The task is to find, among 11 crystals of space group Cm, the one with a band gap of 4.11 eV within 0.20 eV. Calculations with LDA in VASP 6.6.1 treat the candidates one by one. For each candidate, the mean nearest-neighbour distance is already known from earlier calculations:

| candidate | mean nearest-neighbour distance (Å) |
|---|---|
| Y3AlGaIn3N8 | 2.23 |
| Bi3SbTe4S2 | 2.89 |
| Sc2AlGaO6 | 1.90 |
| AlGa6InAs6P2 | 2.40 |
| Si2GeSn | 2.42 |
| Al3B5As8 | 2.05 |
| Zn5CdTe2Se3S | 2.43 |
| ZnCd3Te4 | 2.69 |
| Y2ZrSiO7 | 1.85 |
| Zn5CdSe3S3 | 2.36 |
| Mg2Zn3CdO6 | 1.97 |

The search relies on a trend from earlier results for crystals of space group Cm: where the mean nearest-neighbour distance is larger, the band gap is mostly smaller. A calculation for Y2ZrSiO7, the first candidate, gives a band gap of 4.58 eV. Too high. A candidate with a larger mean nearest-neighbour distance follows, namely Mg2Zn3CdO6 at 1.97 Å, and yields 1.00 eV. By a linear estimate, the target corresponds to a mean nearest-neighbour distance of about 1.87 Å. Of the candidates left, Sc2AlGaO6 with 1.90 Å comes closest and returns 4.03 eV. With this match, the search concludes after three runs.